Search of crystals that contain hafnium by density

Goal: a density of 4.4 g/cm³, within 0.2 g/cm³. Candidates: 13 crystals that contain hafnium. Method: r2SCAN in VASP, one candidate per run. For every candidate, the mean atomic mass is already available:

```
candidate           mean atomic mass (u)
Hf2N (rutile)                     123.66
HfSnPb2O6 (P4/mmm)                 80.76
HfNb2N3 (P-3m1)                    67.72
ZrHfO4 (P2_12_12)                  55.62
HfTi2TaSi4 (Pmmm)                  70.94
HfSiC2 (P-4m2)                     57.65
HfSi3PbO9 (P-6c2)                  43.85
SrHfSi3O9 (P-6c2)                  35.31
HfWO4 (P2_1)                       71.05
CaHf2PbO6 (P4/mmm)                 70.03
Zr4HfN5 (I4/mmm)                   61.34
Hf2GeSnO8 (Cm)                     56.36
HfAlNi (P-62m)                     88.06
```

Among crystals that contain hafnium, earlier results link mean atomic mass and density. A higher mean atomic mass mostly means a higher density. We pick candidates on that basis.

The first candidate is Hf2N. Its density comes out as 13.5 g/cm³. Too high. Next is HfSi3PbO9, whose mean atomic mass is lower (43.85 u). The result is 5.3 g/cm³. That is too high. So a crystal with a lower mean atomic mass is next: SrHfSi3O9, with 35.31 u. It gives 4.3 g/cm³. This is the crystal we were looking for.